At which biaxial strain in the (001) plane does the volume per atom of W4Te5Se3 (Pm) come to 24.255 Å³, within 0.020 Å³? This is found out here by a series of calculations with r2SCAN+D3(BJ), carried out in VASP 6.6.1. The choice of settings is limited, since a run can be set up only at 0, +0.5, +1 and +1.5 %.

To begin with, a calculation is made at 0 %. It gives 24.120 Å³. The result obtained so far is too low. This can be corrected by using the fact that stretching a crystal usually gives it more volume. On that basis +1 % is chosen, giving 24.395 Å³. A linear estimate from the last two runs puts the target at about +0.49 %. Since the nearest setting that can be used is +0.5 %, the next run is made there. It gives 24.267 Å³. At +0.5 %, 24.267 Å³ is obtained, which is close enough to 24.255 Å³. In total, three runs were needed.